Finding the share of Li replaced by K that sets the density of Li2O (antifluorite)

Worked exercise: using HSE06 in the unnamed code, determine the share of Li replaced by K for which the density of Li2O (antifluorite) equals 2.34 g/cm³ to within 0.02 g/cm³. The settings at which a run can be made are 0, 12.5, 62.5, 87.5 and 100 %, and none besides.

A first calculation at 12.5 % yields 2.13 g/cm³. We are below the target, but with only one point we cannot say which way to move. A run at 87.5 % gives 2.35 g/cm³. We are within the tolerance, so the search is complete. To hit 2.34 g/cm³ exactly, interpolation between the runs points to a setting of about 84.1 %.